For AlAgS2 (I-42d), at which pressure does the mean nearest-neighbour distance come to 2.3126 Å within 0.0020 Å? This is settled by OFR2 calculations in VASP 6.6.1. We can run at 0, 1, 2 and 3 GPa and at no other settings.

The first run, at 0 GPa, gives 2.3249 Å.

2 GPa was chosen next because pressure usually brings the atoms closer together and the last value was too high. It comes out at 2.3071 Å.

On a straight line through the last two results, the target would lie at about 1.4 GPa. The nearest setting to hand is 1 GPa. It gives 2.3157 Å.

Closing this one unmatched. 1 GPa is the closest result (2.3157 Å), but like its neighbour it sits outside the tolerance. Since 2.3126 Å lies between the results for 1 GPa and 2 GPa, a straight-line estimate puts it at about 1.4 GPa.